At which strain along [11-20] under uniaxial stress does MgTe (P6_3mc) have a band gap of 2.33 eV, within 0.01 eV? To be answered by PBEsol calculations in VASP 6.6.1. Runs are available only at 0, +1, +2 and +3 %.

Run 1, at 0 %: 2.36 eV. Result of the first run is above the target. That run already sat at the limit of the range, so the search can only move one way. +2 % gives 2.29 eV. A line through the last two results gives about +0.9 %. Nearest setting is +1 %, result 2.33 eV. The result is close enough to 2.33 eV. Search ends.